Which of 11 crystals that contain selenium comes to a volume per atom of 17.668 Å³, within 0.500 Å³, is found by calculating the candidates one after another with LDA in CP2K. We already know the mean atomic mass of all candidates. The table lists it.

| candidate | mean atomic mass (u) |
|---|---|
| GaIn3Te3Se (P1) | 109.49 |
| TiSe2 (CdI2 type) | 68.60 |
| Zn2CdHgSe4 (Pm) | 94.96 |
| Zn3HgSe4 (R3m) | 89.08 |
| Mo2SeS3 (Pm) | 61.18 |
| Hg2Pb2Te3Se (Pm) | 159.67 |
| CrPSe3 (C2/m) | 63.98 |
| ZnHg3Se4 (Amm2) | 122.88 |
| Sc3BiTe5Se (Cm) | 106.08 |
| In2SeS (P4/mmm) | 85.17 |
| Bi2Sb2Te5Se (Pm) | 137.85 |

Earlier results for crystals that contain selenium show that those with a higher mean atomic mass mostly have a larger volume per atom as well. This trend guides the choice among the candidates. The calculation for Zn3HgSe4, the first candidate, gives 23.292 Å³. The result is above the target. Turning to a crystal with a lower mean atomic mass, we pick Mo2SeS3 (61.18 u) and get 17.514 Å³. With this, the target of 17.668 Å³ is met within the tolerance, and the search among the crystals is over.